**The strain normal to the plane of SiGeO4 (P321) as a function of biaxial strain in the (0001) plane**

At which biaxial strain in the (0001) plane does the strain normal to the plane of SiGeO4 (P321) reach −0.401 %, within 0.050 %? We answer this with PBEsol calculations in Quantum ESPRESSO 7.5. The calculations can be set up for the following settings and no others: -2, -1, +1 and +2 %.

The search begins at +1 %, with a result of −0.280 %.

It is known that a crystal that is stretched in a plane usually gets thinner across it. The value so far is too high, so the next run uses +2 %, with a result of −0.548 %.

No available setting meets the target of −0.401 %. It lies between the results for the neighbouring settings +1 % and +2 %, but both miss the tolerance. The best of the two is +1 %, which gives −0.280 %. Linear interpolation places the target near +1.5 %.